The share of Ga replaced by In that brings the density of Ga2TeS2 (I4_1md) to 4.37 g/cm³ ± 0.01 g/cm³ is sought, using PBEsol in the unnamed plane-wave code. Only the following settings are available for runs: 0, 25, 50, 75 and 100 %.

The first run, at 75 %, gives 4.47 g/cm³.

This is too high, and one run does not show which direction lowers it. A second run at 25 % gives 4.41 g/cm³.

Not far enough yet. A run further on, at 0 %, gives 4.36 g/cm³.

The target is met within the tolerance, which ends the search.

For reference, the runs described above are tabulated below in chronological order.

| share replaced (%) | density (g/cm³) |
|---|---|
| 75 | 4.47 |
| 25 | 4.41 |
| 0 | 4.36 |